Let us ask at what biaxial strain in the (0001) plane the volume per atom of GaAlN2 (P3m1) equals 11.510 Å³, allowing a tolerance of 0.030 Å³. The answer comes from calculations with PW91, made in GPAW. Only a discrete set of settings can be examined here, namely -1.5, -0.75, 0, +0.75 and +1.5 %.

A first calculation at 0 % yields 11.388 Å³. It helps here to recall that stretching a crystal usually gives it more volume. The value obtained so far is too low, so the next run uses +1.5 %, on the side this indicates, and yields 11.647 Å³.

The last two runs, joined by a straight line, point to roughly +0.71 %. At +0.75 %, the nearest available setting, the result is 11.522 Å³. The result meets the target of 11.510 Å³ within the tolerance, which ends the search after three runs.